SnO2 (Pbcn): dependence of the density on biaxial strain in the (010) plane

Calculations with LDA in SIESTA were used to find the biaxial strain in the (010) plane that brings the density of SnO2 (Pbcn) to 7.032 g/cm³ within 0.010 g/cm³. Within this data set, the setting takes the values -2, -1, 0, +1 and +2 % only.

The initial calculation at +1 % yields 6.962 g/cm³.

The result is too low. The side of the next step is fixed by the fact that stretching a crystal usually lowers its density, and the run at −1 % gave 7.098 g/cm³.

Drawing a straight line through the last two points places the target at about 0.0 %. The run at 0 %, the nearest available setting, gives 7.036 g/cm³.

This value lies within the tolerance of the target, and the search stops here.